For K5NaSe3 (P-62m), we seek the pressure at which the lattice parameter a comes to 8.6648 Å within 0.0300 Å, using PBE calculations in VASP 6.6.1. Calculations are available only at 0, 1.5, 3 and 6 GPa, so the answer must be chosen from these settings.

The first run, at 0 GPa, gives 9.0116 Å. Because pressure usually shortens the lattice parameters, a value that is too high calls for a move to 1.5 GPa. That setting gives 8.7988 Å.

A linear estimate places the target at about 2.4 GPa. At 3 GPa, the nearest available setting, the result is 8.6577 Å. This meets the target of 8.6648 Å within the tolerance, and no further runs are needed.